LaHfNO2 (Pmma): finding the pressure that gives the wanted mean nearest-neighbour distance

To find the pressure at which the mean nearest-neighbour distance of LaHfNO2 (Pmma) comes to 2.127 Å, give or take 0.001 Å, I did a series of MACE-MPA-0+D3(BJ) runs in MACE. The only settings available for runs are 0, 2.5, 5 and 7.5 GPa.

Starting at 0 GPa, I get 2.143 Å.

The result so far is too high. Since pressure usually brings the atoms closer together, I moved to 2.5 GPa, which gives 2.135 Å.

The linear estimate from the last two points is about 5.0 GPa. I ran the closest available setting, 5 GPa, and got 2.127 Å.

That is close enough to 2.127 Å, so I ended the search here.